**The biaxial strain in the (0001) plane needed for a target density in Hg2PBr (R3m)**

The question for this entry: at which biaxial strain in the (0001) plane does the density of Hg2PBr (R3m) reach 7.00 g/cm³, within 0.02 g/cm³? We answer it with PBE+D3(BJ) calculations in Quantum ESPRESSO 7.5. The setup allows runs at -1.5, 0, +1.5 and +3 % and at nothing in between.

Our first setting is 0 %. It gives 7.15 g/cm³.

The current result is too high. It helps to recall that stretching a crystal usually lowers its density. Following that, we moved to +1.5 %, with a result of 7.00 g/cm³. This is close enough to the target of 7.00 g/cm³, and the search stops after two runs.